### Finding a suitable volume per atom among crystals that contain zinc

This example shows how to search 14 crystals that contain zinc for a volume per atom of 11.49 Å³, to within 0.60 Å³, by calculating the volume per atom of one candidate at a time with PET-OMAD-S+D3(BJ) in UPET. The following table gives the mean atomic mass of each candidate. These values are already known.

```
candidate    structure  mean atomic mass (u)
ZnCd3TeSe2S         Pm                  90.0
InGaZnO4           R3m                  44.8
ZnHgS2          P6_3mc                  82.5
Mg5ZnAl4N8          P1                  22.6
Zn3Se2S         Cmc2_1                  64.4
ZnIn2Se4          Ama2                  87.3
ZnSiN2            R-3m                  30.4
ZnCu2SnSeS3         P1                  60.8
Mg3Zn2HgO6          C2                  41.7
ZnO           wurtzite                  40.7
MgZnSe2           P3m1                  61.9
Zn3Te2Se          Imm2                  88.4
ZnCu2GeSe4       I-42m                  72.6
ZnTe          wurtzite                  96.5
```

We can use earlier results for crystals that contain zinc here: those with a higher mean atomic mass mostly have a larger volume per atom, so this guides the choice.

1. We start with ZnCu2SnSeS3, whose volume per atom comes out as 19.51 Å³.
2. We are above the target, so we go to ZnSiN2, whose mean atomic mass is lower at 30.4 u. This gives 8.33 Å³.
3. Using a linear estimate from the last two results, the target should lie at a mean atomic mass of about 39.0 u. The nearest candidate left is ZnO, at 40.7 u, which gives 11.60 Å³.

That falls within the tolerance, so the search among the crystals is complete.